### Picking a crystal with a given mean nearest-neighbour distance from crystals that contain chromium

This search goes through 13 crystals that contain chromium to find one with a mean nearest-neighbour distance of 2.455 Å, within 0.030 Å. The mean nearest-neighbour distance is calculated for one candidate at a time, using r2SCAN in VASP. Here are the candidates with their known mean atomic mass:

\begin{tabular}{lr}
\hline
candidate & mean atomic mass (u) \\
\hline
LaCrTeO6 (P-31m) & 46.06 \\
CrAs (NiAs type) & 63.46 \\
CrO (P4\_2/mmc) & 34.00 \\
NbCr2 (cubic Laves) & 65.63 \\
CrCo2Ge (Heusler) & 60.62 \\
Hf3Ti3Cr2N8 (Immm) & 55.94 \\
TaNb2Cr3N6 (P31m) & 50.57 \\
CrNO4 (Cmcm) & 21.67 \\
CrRh3 (Cu3Au type) & 90.18 \\
CrRuCN (P6\_3mc) & 44.77 \\
VCr3 (Fm-3m) & 51.73 \\
Nb2CrN3 (P-6m2) & 46.64 \\
ZnCr2S4 (spinel) & 42.52 \\
\hline
\end{tabular}

For crystals that contain chromium, earlier results suggest that the mean atomic mass and the mean nearest-neighbour distance tend to rise together: a higher mean atomic mass mostly means a larger mean nearest-neighbour distance. That guides which candidate to try.

1. The first candidate is CrAs, and its mean nearest-neighbour distance comes out as 2.571 Å.
2. That is too high, so we pick a crystal with a lower mean atomic mass next: Hf3Ti3Cr2N8, whose mean atomic mass is 55.94 u. It gives 2.120 Å.
3. From the last two results, a straight line suggests a mean atomic mass of about 61.53 u. Among the remaining crystals, CrCo2Ge with 60.62 u is closest. It gives 2.463 Å.

This is close enough to the target of 2.455 Å, so the search ends with this crystal after three runs.